Calculations with rVV10 in VASP 6.6.1 are used to find the pressure at which the band gap of H3C4S2NO (P-1) comes to 0.911 eV, to within 0.008 eV. Calculations are available only at 0, 0.5, 1 and 1.5 GPa.

The first run, at 0 GPa, gives 1.034 eV. A value that is too high at the very edge of the range leaves only one direction open. Accordingly, 0.5 GPa is tried next, with a result of 0.967 eV. A straight line through the two most recent results suggests the target near 0.92 GPa. The closest available setting is at 1 GPa, and there the value is 0.913 eV. This meets the target of 0.911 eV. The search ends at 1 GPa, with 0.913 eV, after three runs.